# Tuning the band gap of Ta2O5 (Cmmm) by share of Ta replaced by Nb

Goal: a band gap of 1.595 eV (within 0.030 eV) for Ta2O5 (Cmmm), reached by changing the share of Ta replaced by Nb. Calculations were done with PBEsol in GPAW. Runs were only possible at 0, 25, 50, 75 and 100 %.

A first run was made at 50 % and gave 1.790 eV.

The value was above the target. Since the direction was not yet known, we tried 75 % next and got 1.583 eV. With that, the target was met and the search was closed.